**Which of the phosphorus-doped crystals has the wanted substitution energy**

I want to find, among 11 phosphorus-doped crystals, one with a substitution energy of 1.695 eV within 0.030 eV. Each candidate is calculated separately with r2SCAN+D3(BJ) in VASP 6.6.1. I start from the distances to the site's neighbours found in earlier calculations, listed here for each candidate.

| candidate | crystal structure | defect | mean distance to neighbours (Å) |
|---|---|---|---|
| Sn2SeS3 | P3m1 | P-doped, cell of 24 atoms | 2.61 |
| ZrMoS4 | P-6m2 | P-doped, cell of 24 atoms | 2.44 |
| HfPtSe2S2 | Pm | P-doped, cell of 24 atoms | 2.57 |
| HfTaSe4 | P-3m1 | P-doped, cell of 24 atoms | 2.51 |
| TaWSe2S2 | P3m1 | P-doped, cell of 24 atoms | 2.41 |
| Ga3Se2S | P3m1 | P-doped, cell of 36 atoms | 2.29 |
| ZrHf3Se8 | P2/m | P-doped, cell of 24 atoms | 2.52 |
| SnO | P4/nmm | P-doped, cell of 32 atoms | 2.48 |
| NbSn2S6 | P-3m1 | P-doped, cell of 36 atoms | 2.47 |
| ZrPt2Se6 | P-3m1 | P-doped, cell of 36 atoms | 2.40 |
| Ta2W2TeS7 | P3m1 | P-doped, cell of 36 atoms | 2.44 |

Among phosphorus-doped crystals, a larger distance to the site's neighbours has mostly gone with a higher substitution energy in earlier results, and this guides my choice. I begin with P-doped ZrHf3Se8 and get a substitution energy of 2.199 eV. Too high. I move to a smaller distance to the site's neighbours and choose P-doped SnO (2.48 Å), which gives 5.182 eV. Contrary to the rule of thumb, P-doped SnO brings me further from the target. I note that the distance to the site's neighbours is not all that counts and carry on. To bring the value down I need a smaller distance to the site's neighbours, so I calculate P-doped Ga3Se2S (2.29 Å) and find 1.680 eV. This crystal is the answer, and I need no further candidates.